Using LDA in CP2K, we looked for the biaxial strain in the (0001) plane at which the volume per atom of ZrPCl (P3m1) comes to 21.428 Å³, allowing a deviation of 0.080 Å³. Calculations are available only at -2.4, -1.2, 0, +1.2 and +2.4 %, so the answer is limited to these settings.

The search began at +1.2 %, where the value is 22.387 Å³.

The value so far is too high, and since stretching a crystal usually gives it more volume, the next run moved to 0 %, which gave 21.988 Å³.

A straight line through the last two runs reaches the target at about -1.7 %. The nearest available setting is -1.2 %, which gives 21.583 Å³.

That step went the right way but not far enough, so we moved further to -2.4 %, which gives 21.173 Å³.

Since the target of 21.428 Å³ lies between the results for -2.4 % and -1.2 %, which are neighbours among the available settings, and neither is within the tolerance, the search finds no suitable setting. The best is -1.2 % with 21.583 Å³. A straight line through both results meets the target near -1.7 %.